For InSiTe3 (single layer), the biaxial strain in its plane is sought at which the mean nearest-neighbour distance equals 2.5533 Å to within 0.0020 Å. The runs use HSE06 in VASP 6.6.1. Calculations can be done at -3, -1.5, 0, +1.5 and +3 % and at no other setting.

A first calculation at 0 % yields 2.5646 Å.
It is known that stretching a crystal usually moves its atoms apart. With the current value too high, the search continues at -3 %, which yields 2.5425 Å.
A linear estimate from the last two runs puts the target at about -1.5 %. The nearest available setting, -1.5 %, gives 2.5535 Å.
This agrees with 2.5533 Å to within the tolerance, and the search is complete.